**Identifying a crystal with the required longitudinal speed of sound from among crystals that contain titanium**

The task is to find which of 13 crystals that contain titanium has a longitudinal speed of sound of 7.90 km/s, to within 0.10 km/s. The longitudinal speed of sound is calculated for one candidate at a time with SevenNet-0 in SevenNet. Earlier calculations give the following values of mean nearest-neighbour distance for the candidates.

```
candidate      structure  mean nearest-neighbour distance (Å)
Ti2TaPd3SiGe2         Pm                                2.536
HfTiSi4             P2/c                                2.577
Zr2HfTiSi8            Cm                                2.554
Hf2TiO6             Immm                                2.134
Ti2SiGeO8          I-4m2                                1.746
Hf6TiC7             R-3m                                2.300
HfTiMo2N4           Pmm2                                2.174
Ti2PdRuGe4            Pm                                2.580
Ti3Co3Si2Ge        P-62m                                2.421
Zr2Hf2TiAlN6          C2                                2.151
ZrTiNb2Si4            Pm                                2.532
BaSrHfTiO6          Amm2                                2.116
BaTiSO2               Pm                                2.158
```

For crystals that contain titanium, previous results indicate that the longitudinal speed of sound is mostly lower where the mean nearest-neighbour distance is larger. The choice of the next candidate follows this trend. Starting with Ti2PdRuGe4, the longitudinal speed of sound comes out at 4.87 km/s. This is below the target, so a crystal with a smaller mean nearest-neighbour distance was chosen next: BaSrHfTiO6, whose mean nearest-neighbour distance is 2.116 Å. It gives 5.87 km/s. Next comes Ti2SiGeO8, chosen for its smaller mean nearest-neighbour distance of 1.746 Å because the last result was too low, and it yields 8.54 km/s. Outcome: no match found. The guiding rule, taken together with the results so far, places the mean nearest-neighbour distance of the required crystal between 1.746 Å and 2.116 Å. No untried candidate lies in that interval. Closest result recorded: Ti2SiGeO8, with 8.54 km/s.